### Searching crystals that contain iodine for a target maximum zone-centre phonon frequency without LO shift

This exercise looks for a maximum zone-centre phonon frequency without LO shift of 346 cm⁻¹, within 8 cm⁻¹, among 13 crystals that contain iodine. Candidates are run one after the other with PBE+D3(BJ) in VASP.

The table below lists the mean nearest-neighbour distance of each candidate from earlier calculations.

| candidate | mean nearest-neighbour distance (Å) |
|---|---|
| ZnHgPI (P3m1) | 2.546 |
| As2Te2ICl (P3m1) | 2.823 |
| ZnHgAsI (P3m1) | 2.613 |
| Bi2Te2ICl (P3m1) | 3.053 |
| BaI2 (CdI2 type) | 3.440 |
| SbI3 (P-31m) | 3.032 |
| Ag4I3Cl (P3m1) | 2.782 |
| AgBiAsI (R3m) | 2.880 |
| MgZnAsI (P3m1) | 2.557 |
| Li2ICl (P4mm) | 2.486 |
| Sb2Te2ICl (P3m1) | 2.989 |
| ScNbP2I2 (Pm) | 2.583 |
| MgCdI2Br2 (Pmm2) | 2.649 |

Earlier results for crystals that contain iodine suggest a rule. Those with a larger mean nearest-neighbour distance mostly show a lower maximum zone-centre phonon frequency without LO shift, and this steers the choice.

Starting with MgCdI2Br2, we get 312 cm⁻¹.

We need a higher value and therefore a smaller mean nearest-neighbour distance. The next candidate, MgZnAsI (2.557 Å), yields 351 cm⁻¹.

The search ends with this crystal, which meets the target after two runs.